At which strain along [010] under uniaxial stress does the minimum direct gap of HfTiGe2O8 (Pm) reach 5.90 eV, within 0.01 eV? We answer this with calculations using GLLB-SC in GPAW. Before these calculations, all structures were relaxed with PBEsol. Settings in between cannot be run. The allowed settings are 0, +0.8, +1.6 and +2.4 %.

We start at 0 %. The result is 5.97 eV. The first run sits at one end of the available settings. Its value is too high. Settings on one side remain to be tried. Next comes +1.6 %, with a result of 5.90 eV. The value lies within the tolerance. We stop after two runs.